Goal: pick, from 11 crystals that contain aluminium, a crystal with an effective hole mass of 2.8 mₑ within 0.1 mₑ. The effective hole mass comes from rSCAN runs in VASP, one candidate at a time. A prior PBE relaxation fixes the structures used here.

We already know the band gap of each candidate from earlier calculations, listed here.

| candidate | structure | band gap (eV) |
|---|---|---|
| Al5Sb4P | R3m | 0.52 |
| La2CrAlO6 | R-3 | 2.69 |
| ScAl3O6 | Pm | 3.48 |
| Al3InP4 | P3m1 | 1.80 |
| LaLuAl2O6 | P4/mmm | 3.71 |
| Al3In2Sb4As | Imm2 | 0.71 |
| Al6Sb3AsP2 | Cm | 0.74 |
| Al3Ga2Sb4As | Imm2 | 0.68 |
| Al5As2P3 | R3m | 1.70 |
| AlGaSbAs | R3m | 0.63 |
| VAl3O6 | R3 | 0.85 |

Among crystals that contain aluminium, those with a larger band gap mostly have a larger effective hole mass, according to earlier results. We use this to choose the next candidate. The first calculation, for Al3In2Sb4As, returns an effective hole mass of 0.1 mₑ. To raise the value, we pick a crystal with a larger band gap, La2CrAlO6 at 2.69 eV. It gives 2.8 mₑ. This crystal fits the target of 2.8 mₑ, and the search stops here.